Using the unnamed code at the PBEsol level, we search for the pressure at which V2AsC (P6_3/mmc) attains a density of 6.96 g/cm³, to within 0.02 g/cm³. The search is restricted to the discrete settings -2, -1, 0, 0.3, 0.7, 1.5, 3, 5, 7.5 and 10 GPa.

Starting at 0 GPa, we obtain 6.80 g/cm³. The present value is too low. Because pressure raises the density, the appropriate next setting is 5 GPa, and this yields 6.95 g/cm³. This value meets the target within the tolerance, and no further calculations are required.